The search covers 10 crystals of space group I-4m2 that contain selenium, looking for a formation energy of -0.490 eV/atom within 0.030 eV/atom. I calculated the formation energy for one candidate at a time, with HSE06 in VASP. Here is the volume per atom of each candidate, taken from earlier calculations:

```
candidate   volume per atom (Å³)
Al2AgAsSe2                  24.2
In2CuAsSe2                  25.9
Sc2AgAsSe2                  28.0
In2AgAsSe2                  28.3
Be4CdSe3S2                  17.8
Zn4CdSe3S2                  22.9
In2CuBiSe2                  29.0
Mg3Hg2Se5                   27.5
In2CuSbSe2                  28.1
Mg4CdSe3S2                  25.3
```

Among crystals of space group I-4m2 that contain selenium, a larger volume per atom has mostly gone with a higher formation energy in earlier results. I used that to guide the choice.

I started with Be4CdSe3S2, which gives -0.915 eV/atom. Since the value falls short, the next candidate is Zn4CdSe3S2, whose volume per atom of 22.9 Å³ is larger. The result is -0.854 eV/atom. This is less than the target, which points toward a larger volume per atom. In2CuAsSe2, with 25.9 Å³, gives -0.514 eV/atom. This is close enough to the target of -0.490 eV/atom, so the search ends here, after three runs.